Goal: find, among 11 crystals that contain magnesium, a crystal whose formation energy is −2.551 eV/atom give or take 0.100 eV/atom. Method: WC, code: SIESTA, one crystal per run. Before starting, it helps to have the mean nearest-neighbour distance of each candidate at hand. These values come from earlier calculations:

| candidate | structure | mean nearest-neighbour distance (Å) |
|---|---|---|
| Mg3CdSe4 | Cm | 2.5998 |
| MgHgPb2As4 | I-4 | 2.6651 |
| Mg2ZnSnO4 | Cmmm | 2.1932 |
| BaCaY2Mg8 | P3m1 | 3.1868 |
| Y3Mg2Tl | P-3m1 | 3.1803 |
| MgSi2 | CdI2 type | 2.5386 |
| MgHgF3 | cubic perovskite | 2.1564 |
| MgIn3Pt2 | R3m | 2.7301 |
| Na2Mg2CS | P4mm | 2.4628 |
| MgO | rock salt | 2.1220 |
| MgHgSn2As4 | I-4 | 2.6370 |

To pick candidates we lean on earlier results for crystals that contain magnesium: those with a larger mean nearest-neighbour distance mostly have a higher formation energy.

For Y3Mg2Tl, the first candidate, the formation energy is −0.246 eV/atom. That is too high, so next we take a crystal with a smaller mean nearest-neighbour distance: MgSi2, whose mean nearest-neighbour distance is 2.5386 Å. It gives 0.044 eV/atom. The result for MgSi2 moved away from the target, against the rule of thumb, so the mean nearest-neighbour distance is not all that counts. We carry on with the search. To bring the value down we choose a smaller mean nearest-neighbour distance: MgO has 2.1220 Å and gives −2.876 eV/atom. Drawing a straight line through the last two points, we expect the target near a mean nearest-neighbour distance of 2.1684 Å. So we take MgHgF3 (2.1564 Å) and get −2.525 eV/atom. This is close enough to the target of −2.551 eV/atom, and the search ends with this crystal after four runs.